Which of 14 crystals of space group P2_1 has a formation energy of -3.08 eV/atom, within 0.07 eV/atom? We calculate the formation energy one candidate at a time with MACE-MPA-0 in MACE 0.3.16. Earlier calculations give the mean nearest-neighbour distance of each candidate, listed below.

```json
[
  {"candidate": "YAlInN3", "mean nearest-neighbour distance (Å)": 2.0142},
  {"candidate": "CoRuSiGe", "mean nearest-neighbour distance (Å)": 2.3636},
  {"candidate": "Pd2TeS3", "mean nearest-neighbour distance (Å)": 2.4460},
  {"candidate": "NbMnSi2", "mean nearest-neighbour distance (Å)": 2.4464},
  {"candidate": "HfSiN2O", "mean nearest-neighbour distance (Å)": 1.7491},
  {"candidate": "SiGe4Sn", "mean nearest-neighbour distance (Å)": 2.4658},
  {"candidate": "Al2CoNi", "mean nearest-neighbour distance (Å)": 2.4041},
  {"candidate": "CoNiSi2", "mean nearest-neighbour distance (Å)": 2.3333},
  {"candidate": "TiSiO4", "mean nearest-neighbour distance (Å)": 1.6575},
  {"candidate": "CrFeSi2", "mean nearest-neighbour distance (Å)": 2.2923},
  {"candidate": "Pd2TeSe3", "mean nearest-neighbour distance (Å)": 2.5712},
  {"candidate": "CrFeSiGe", "mean nearest-neighbour distance (Å)": 2.3265},
  {"candidate": "Ru2SiGe", "mean nearest-neighbour distance (Å)": 2.4306},
  {"candidate": "VCoSi2", "mean nearest-neighbour distance (Å)": 2.3386}
]
```

We are guided by a trend from earlier results for crystals of space group P2_1: a larger mean nearest-neighbour distance mostly comes with a higher formation energy.

Our first calculation, for CrFeSiGe, yields -0.19 eV/atom. The result is above the target. Next is TiSiO4, with a smaller mean nearest-neighbour distance of 1.6575 Å, giving -3.04 eV/atom. That matches the target of -3.08 eV/atom, so this is the crystal sought.